Out of 17 crystals that contain magnesium, I want one whose density of states near the Fermi level comes to 0.930 states/eV per atom within 0.080 states/eV per atom. The calculations use MS2 in VASP 6.6.1, and I do them for one candidate at a time. The table below lists the mean nearest-neighbour distance of each candidate from earlier calculations.

```
candidate            mean nearest-neighbour distance (Å)
Li2MgHg (Heusler)                                  2.822
Li2MgPb (Heusler)                                  2.929
Li2MgIn (Heusler)                                  2.880
Mg2AlTl (F-43m)                                    3.060
LiNdMgHg (F-43m)                                   3.154
LaMg2 (cubic Laves)                                3.263
Mg3Sn (Cu3Au type)                                 3.149
Mg3PtTe2Se2 (Pmmm)                                 2.738
MgVN2 (P6_3/mmc)                                   2.070
Li2MgCd (Heusler)                                  2.866
MgPd (CsCl type)                                   2.726
Mg2TlCd (F-43m)                                    3.100
KNdMgHg (F-43m)                                    3.463
Mg3SnTe2Se2 (Pmmm)                                 2.861
MgB2 (P6/mmm)                                      2.008
Li2MgSn (Heusler)                                  2.870
MgHf (WC type)                                     3.001
```

Among crystals that contain magnesium, a larger mean nearest-neighbour distance has mostly gone with a higher density of states near the Fermi level in earlier results, so I chose the next candidate on that basis. I began with Li2MgIn. Its density of states near the Fermi level comes out as 0.301 states/eV per atom. Below the target, so next comes LaMg2, whose mean nearest-neighbour distance is larger at 3.263 Å. It gives 0.884 states/eV per atom. The result meets the target value 0.930 states/eV per atom, so this is the crystal I was looking for.